Which of 12 crystals of the CsCl type has a degree of spin polarisation near the Fermi level of 81 %, within 3 %? We calculate the degree of spin polarisation near the Fermi level with r2SCAN in GPAW, one candidate at a time. The table below lists the mean nearest-neighbour distance of each candidate, taken from earlier calculations.

| candidate | mean nearest-neighbour distance (Å) |
|---|---|
| ZnCo | 2.4801 |
| AuIr | 2.7556 |
| FeRh | 2.6015 |
| FeNi | 2.4666 |
| CoPd | 2.6147 |
| RuMo | 2.6906 |
| AlCo | 2.4497 |
| FePt | 2.6487 |
| MnCo | 2.4653 |
| ZrCo | 2.7796 |
| TiAg | 2.8277 |
| CoMo | 2.5978 |

Earlier results tell us something helpful about crystals of the CsCl type: those with a larger mean nearest-neighbour distance mostly have a lower degree of spin polarisation near the Fermi level. We let this guide the search. Starting with RuMo, we get a degree of spin polarisation near the Fermi level of 29 %. The result is below the target. Following the rule of thumb, we move to a smaller mean nearest-neighbour distance and choose MnCo (2.4653 Å), which gives 87 %. From a linear estimate through the last two points, the target lay near a mean nearest-neighbour distance of 2.4886 Å. The nearest candidate left was ZnCo, with 2.4801 Å. Its result was 74 %. Too low. The next candidate should have a smaller mean nearest-neighbour distance, so we take FeNi, at 2.4666 Å, and get 79 %. This crystal matches the target closely enough, and the search is complete.